# Finding the share of Se replaced by Te that gives PbSe (rock salt) a wanted lattice parameter a

I ask at which share of Se replaced by Te the lattice parameter a of PbSe (rock salt) reaches 6.2747 Å, within 0.0200 Å, and answer it with r2SCAN calculations in VASP. The available settings are limited to 0, 25, 50, 75 and 100 %. No other settings can be run.

A first calculation at 50 % yields 6.3576 Å.

The value is above the target. A single run does not tell me the direction, so I try 25 % next and get 6.2646 Å.

With this value inside the tolerance, the search is complete after two runs.

Exactly 6.2747 Å would, by interpolation between the runs, lie at about 27.7 %.